# Searching crystals that contain silicon for a target volume per atom

Which of 13 crystals that contain silicon has a volume per atom of 23.72 Å³, within 0.40 Å³? The volume per atom is calculated with PBEsol in VASP, one candidate at a time.

The mean atomic mass is already known for every candidate:

| candidate | mean atomic mass (u) |
|---|---|
| Co3PdSi8 (Cmmm) | 42.32 |
| Ti2SiC (Pmm2) | 33.96 |
| ScVSi2 (Pmc2_1) | 38.02 |
| TiSiSnO6 (P1) | 32.30 |
| SiGe6Sn (R3m) | 72.82 |
| Si3Ge5Pb3C (P3m1) | 90.08 |
| NaIrSi3 (I4mm) | 59.89 |
| Si2Ge2SnC (I-4m2) | 55.36 |
| Mn2CoSi (F-43m) | 49.22 |
| Ta2Ru3MoSi3 (Amm2) | 93.92 |
| NbRuSi (half-Heusler) | 74.02 |
| CoSiGe (half-Heusler) | 53.22 |
| SiSn2C2 (R3m) | 57.91 |

The choice draws on earlier results for crystals that contain silicon: there, a higher mean atomic mass usually comes with a larger volume per atom.

The search starts with Ti2SiC, which gives 13.28 Å³. Below the target. Next is Si3Ge5Pb3C, whose mean atomic mass is higher at 90.08 u, giving 23.92 Å³. With this result, the crystal sought is found after two runs.